Finding the strain along [111] under uniaxial stress that gives GdCdHgPt (F-43m) a chosen mean nearest-neighbour distance

Using PBE in the unnamed code, we look for the strain along [111] under uniaxial stress that brings the mean nearest-neighbour distance of GdCdHgPt (F-43m) to 3.040 Å, with a tolerance of 0.001 Å. The available settings are limited to 0, +0.8, +1.6 and +2.4 %.

Starting at 0 %, the result is 3.049 Å. The value from the first run, made at one end of the range of settings, is too high. The remaining candidates all lie on one side of it. Taking +0.8 % next, we get 3.040 Å. The result is close enough to the target, so we are done after two runs.